To determine which of 11 yttrium-doped crystals has a change in volume per atom of 3.0 % (tolerance 0.2 %), successive PET-MAD-S 1.6 calculations were performed in UPET, one candidate at a time.

Earlier calculations provide the distance to the site's neighbours of each candidate. These are collected in the following table.

| candidate | crystal structure | defect | mean distance to neighbours (Å) |
|---|---|---|---|
| LaTe | rock salt | Y-doped, cell of 32 atoms | 3.13 |
| Sc3GaInN5 | Cm | Y-doped, cell of 30 atoms | 2.32 |
| BaSrIn2O5 | Cc | Y-doped, cell of 36 atoms | 2.54 |
| Au | fcc | Y-doped, cell of 27 atoms | 2.96 |
| LiLaSb2 | P4/nmm | Y-doped, cell of 32 atoms | 3.42 |
| WN | WC type | Y-doped, cell of 36 atoms | 2.33 |
| LaC2 | I4/mmm | Y-doped, cell of 24 atoms | 2.73 |
| LaPd2Sb2 | P4/nmm | Y-doped, cell of 30 atoms | 3.57 |
| PaN | rock salt | Y-doped, cell of 54 atoms | 2.48 |
| ZrZn2 | cubic Laves | Y-doped, cell of 24 atoms | 3.12 |
| MgZn3O4 | P3m1 | Y-doped, cell of 32 atoms | 2.12 |

Among yttrium-doped crystals, earlier results show that a larger distance to the site's neighbours generally goes with a smaller change in volume per atom. This trend guided the choice of candidates.

1. We began with Y-doped LiLaSb2, for which the change in volume per atom was calculated to be -1.0 %.
2. With the result below the target, the search moved to Y-doped WN, whose distance to the site's neighbours is smaller at 2.33 Å, and obtained 2.2 %.
3. Since the value was too low, Y-doped MgZn3O4 was calculated next, its distance to the site's neighbours of 2.12 Å being smaller. The result was 2.9 %.

This crystal thus satisfies the target of 3.0 % and concludes the search.